## Target in-plane stress for Mg2Zn5CdO8 (Cm): search over biaxial strain in the (001) plane

The biaxial strain in the (001) plane is sought at which Mg2Zn5CdO8 (Cm) has an in-plane stress of -1.65 GPa, to within 0.20 GPa. The in-plane stress is calculated with r2SCAN using VASP. Runs can be performed at -1, -0.5, +0.5 and +1 %, and at no other setting.

The search starts at -0.5 %, with a result of -0.83 GPa.

It is known that more stretching needs more tensile stress. As the value was too high, the search moved to -1 %, and the result was -1.67 GPa. This lies within the tolerance of the target value, and the search ends here.